Our target is a heat capacity at 300 K of 18.40 J/(K·mol of atoms), with a tolerance of 0.10 J/(K·mol of atoms). The candidates are 10 crystals of space group P-3m1. We compute their heat capacities at 300 K one by one with PBEsol in VASP 6.6.1. We already know the mean nearest-neighbour distance for every candidate from earlier calculations. They are collected in the following table.

```
candidate  mean nearest-neighbour distance (Å)
Ti2TaC2N                                  2.15
CaCd2P2                                   2.67
BaMg2As2                                  2.82
CaMg2As2                                  2.72
GaIn2N3                                   2.23
SnPb2Se3                                  3.01
Y3Ag2Ir                                   2.99
Al3Co2Rh                                  2.46
Al3Ni2                                    2.42
SrMg2As2                                  2.77
```

We can use a trend found in earlier results for crystals of space group P-3m1. In these crystals, the heat capacity at 300 K is mostly higher where the mean nearest-neighbour distance is larger. That guides our choice. We start with SnPb2Se3. The calculation gives 25.49 J/(K·mol of atoms). This is too high. So we choose a crystal with a smaller mean nearest-neighbour distance: Ti2TaC2N, with 2.15 Å. It gives 18.34 J/(K·mol of atoms). That is close enough to 18.40 J/(K·mol of atoms). This crystal is our answer.